**Locating the biaxial strain in the (0001) plane at which TaNbCN (R3m) attains a prescribed volume per atom**

For TaNbCN (R3m), the aim is to find the biaxial strain in the (0001) plane at which the volume per atom comes to 10.89 Å³ within 0.03 Å³. Calculations with PBEsol, carried out in VASP 6.6.1, settle the matter. The search is confined to the settings -1, 0, +1 and +2 %, since these are the only ones at which a run can be made.

The first run, at 0 %, gives 10.84 Å³. It is known that stretching a crystal usually gives it more volume. With the current value too low, this fixes the side on which the search must continue, and the run with +2 % returned 11.09 Å³. The results at 0 % and +2 % enclose the target, and the run at +1 %, between these settings, gives 10.97 Å³. The search ends without a setting that meets the tolerance. The neighbouring settings 0 % and +1 % give results on either side of 10.89 Å³, but neither lies close enough to it. The nearer of the two is 0 %, with 10.84 Å³, and a straight line between the two results reaches 10.89 Å³ at about +0.4 %.